Finding the share of Si replaced by Sn at which SiGe (wurtzite) reaches a given mean nearest-neighbour distance

The task is to determine the share of Si replaced by Sn that brings the mean nearest-neighbour distance of SiGe (wurtzite) to 2.5762 Å, allowing a deviation of 0.0100 Å. Each run is a PBE calculation in the unnamed code. Consider only 0, 33.3, 66.7, 83.3 and 100 %, since runs at any other setting are not possible here.

At 100 %, the calculation yields 2.6865 Å. At the outermost setting the value is too high. The remaining candidates all lie on one side, and the next is 66.7 %. This run gives 2.5101 Å.

The line through the two most recent results meets the target at roughly 79 %. Rounded to an available setting, this is 83.3 %, giving 2.5756 Å. Since this agrees with the target 2.5762 Å within the tolerance, the search stops here.